Sought among 13 crystals that contain tantalum: a density of states near the Fermi level of 0.187 states/eV per atom, within 0.040 states/eV per atom. Candidates are calculated one at a time with vdW-DF-cx in SIESTA.

Each candidate's volume per atom is already known from earlier calculations:

```
candidate,volume per atom (Å³)
TiTaSi2 (Cmmm),15.17
ZrTa2Nb2N5 (R-3m),10.91
TaNbC2 (P4/mmm),11.12
SrCaTa2O6 (P4/mmm),12.94
TaWC (P3m1),13.03
TaW2Mo (P4/mmm),16.14
Li2TaO2 (P-3m1),9.23
TaGe (zinc blende),24.31
TaSn (P6_3/mmc),27.04
ZrTa2 (cubic Laves),19.80
TaNbC2 (R-3m),11.09
TaRhWMo (F-43m),15.70
TiTaSi2Ge2 (C2),15.19
```

The search is guided by earlier results for crystals that contain tantalum: where the volume per atom is larger, the density of states near the Fermi level is mostly higher as well. The first candidate, ZrTa2, gives 1.915 states/eV per atom. The result is too high, which points to a smaller volume per atom. The next candidate is therefore Li2TaO2, with a volume per atom of 9.23 Å³, and it gives 0.178 states/eV per atom. Close enough to 0.187 states/eV per atom, so this is the crystal sought.